# Worked exercise: searching crystals that contain carbon for a given maximum lasting d-shell moment

Exercise: search 14 crystals that contain carbon for a maximum lasting d-shell moment of 0.15 μB. The tolerance is 0.02 μB. We calculate one candidate at a time with PBEsol+DMFT in w2dynamics 1.1.5 on the bands of Quantum ESPRESSO 7.5. All crystal structures had been optimized with r2SCAN before the calculations. The DMFT results are for the paramagnetic state at 600 K.

We already know the maximum instantaneous d-shell moment for every candidate from earlier calculations. They are collected in the following table.

\begin{tabular}{lrr}
\hline
candidate & structure & max. instantaneous moment of a d shell (μB) \\
\hline
Zr2Nb4C3 & P-3m1 & 1.70 \\
TaNb2CN2 & Amm2 & 1.61 \\
Nb2CN & Imm2 & 1.63 \\
HfTaVC3 & Imm2 & 1.78 \\
HfNb2C3 & P-3m1 & 1.65 \\
Ti3CN2 & Immm & 1.45 \\
TiVCN & R3m & 1.76 \\
NbW2CN2 & Cm & 1.59 \\
W3Mo2C5 & P-6m2 & 1.70 \\
TiVC & P4/nmm & 1.91 \\
Mn2C & I4/mcm & 2.26 \\
TaNb2MoC2 & P3m1 & 1.74 \\
ZrNbC2 & R-3m & 1.65 \\
VWBC & Amm2 & 1.77 \\
\hline
\end{tabular}

Earlier results give us a guide for crystals that contain carbon. The maximum instantaneous d-shell moment and the maximum lasting d-shell moment mostly rise together in them. So a larger maximum instantaneous d-shell moment points to a larger maximum lasting d-shell moment.

A first calculation for Mn2C yields a maximum lasting d-shell moment of 1.03 μB.

This is too high. So we choose a crystal with a smaller maximum instantaneous d-shell moment: HfNb2C3, with 1.65 μB. It gives 0.07 μB.

Too low. Next comes Zr2Nb4C3, with a larger maximum instantaneous d-shell moment of 1.70 μB. It yields 0.10 μB.

A linear estimate from the last two results suggests a maximum instantaneous d-shell moment of about 1.78 μB. Among those left, HfTaVC3 is nearest, at 1.78 μB. Its result is 0.25 μB.

A straight line through the last two results puts the target at a maximum instantaneous d-shell moment of about 1.73 μB. Of the remaining crystals, TaNb2MoC2 comes nearest, with 1.74 μB. It gives 0.07 μB.

The result falls short of the target. The next candidate should have a larger maximum instantaneous d-shell moment. We take VWBC, whose maximum instantaneous d-shell moment is 1.77 μB, and obtain 0.15 μB.

This lies within the tolerance. The search therefore stops at this crystal.